### Adjustment of pressure to meet a change in volume per atom specification for Pt2Ge (P6_3/mmc)

This memo reports a search for the pressure at which Pt2Ge (P6_3/mmc) has a change in volume per atom of -3.61 %, to within 0.10 %. All runs use PET-OMat-S in UPET. Runs are available only at 1.5, 3, 4.5 and 6 GPa.

At 4.5 GPa, the starting point, the result is -2.70 %. A second point is needed to find the direction, as the value is too high. At 6 GPa it is -3.55 %. That is within tolerance of the target, so the search stops here.